Adjustment of the biaxial strain in the (001) plane for a chosen volume per atom of CoCu2SiS4 (I-42m)

At what biaxial strain in the (001) plane does the volume per atom of CoCu2SiS4 (I-42m) come to 17.64 Å³, within 0.02 Å³? Calculations with r2SCAN in VASP provide the answer. Only a fixed set of settings could be run, namely -0.8, 0, +0.8 and +1.6 %.

At 0 %, the first calculation yielded 17.53 Å³.

The last result was too low, and because stretching a crystal usually gives it more volume, the following run used +0.8 %. It returned 17.64 Å³.

This is within the tolerance, so the search ended there after two runs.